We want the pressure that brings the volume per atom of NiPdGe2 (P2_1/m) to 14.1 Å³. A deviation of up to 0.1 Å³ is accepted. The runs use HSE06, in the unnamed code. Bear in mind that the runs are limited to 0, 3, 6 and 12 GPa.

The first run is at 0 GPa. It gives 14.6 Å³.

The current value is too high. It is known that pressure lowers the volume per atom. This points towards 6 GPa, which gives 14.1 Å³.

This is within the tolerance, so the search ends.